This memo describes a search for the biaxial strain in the (001) plane at which CeTe (rock salt) has a maximum atomic spin moment of 0.69 μB, within 0.01 μB. Each run is a calculation with PBEsol in VASP. The available settings are limited to -1.5, -0.75, 0, +0.75 and +1.5 %, and no runs are possible between or beyond them.

A first run at 0 % gives 0.78 μB.

This is too high, and one run alone does not show which way to go, so a second run is made at +0.75 %. It gives 0.82 μB.

The straight line through the last two points crosses the target at about -1.69 %. Running at -1.5 %, the closest available setting, gives 0.69 μB.

This is within the tolerance, so the search ends here after three runs.